**Finding the biaxial strain in the (0001) plane that gives GeS (R3m) a chosen mean nearest-neighbour distance**

The biaxial strain in the (0001) plane is varied until the mean nearest-neighbour distance of GeS (R3m), calculated with PBEsol in GPAW 26.7.0, lies within 0.0030 Å of 2.5058 Å. The choice is limited to -4.5, -3, -1.5 and 0 %, since runs are possible only there.

The search starts at −1.5 %, which gives 2.5416 Å.
−3 % comes next and gives 2.5199 Å. It was chosen because the value so far is too high and stretching a crystal usually moves its atoms apart.
A linear estimate from the last two runs puts the target near −4.0 %. The closest available setting is −4.5 %, which gives 2.5052 Å.
The result is within the tolerance, and no further run is needed.